Among 12 films with (100) faces, we look for one with an ionisation energy of 4.26 eV, to within 0.09 eV. Candidates are calculated one after another with r2SCAN in the unnamed plane-wave code. The table gives the band gap of the candidates, taken from earlier calculations.

```
candidate         crystal structure              film  band gap (eV)
PaSb2(100)                   P4/nmm             8.6 Å           0.24
Al4GaP5(100)                   Imm2             7.8 Å           1.76
Zn4BeTe2Se3(100)               Imm2             6.1 Å           1.81
Sc3Al2N5(100)                  C2/m             6.9 Å           1.87
AlAgHg2S4(100)                I-42m            11.5 Å           1.58
LaTaSi2O8(100)                I-4m2             3.4 Å           2.19
Ag2HgSiTe4(100)               I-42m            15.7 Å           0.79
Si3Ge(100)                       C2  13.5 Å, H-capped           0.19
MgFeF4(100)                    Cmmm             6.7 Å           0.99
Pb7SeS6(100)                   C2/m             8.6 Å           0.96
GeO2(100)                    rutile             8.9 Å           3.02
Zn2GaNO2(100)                Cmc2_1             4.8 Å           2.05
```

In earlier results for films with (100) faces, the band gap and the ionisation energy mostly rise together: a larger band gap, a higher ionisation energy. This trend guides the search among the candidates.

1. The first candidate is MgFeF4(100). Its ionisation energy comes out at 5.39 eV.
2. Too high, so a smaller band gap is chosen: PaSb2(100), at 0.24 eV. Result: 4.54 eV.
3. Since the value exceeds the target, we move to a smaller band gap and take Si3Ge(100), whose band gap is 0.19 eV. The result is 4.30 eV.

The tolerance is met, and the search ends with this crystal.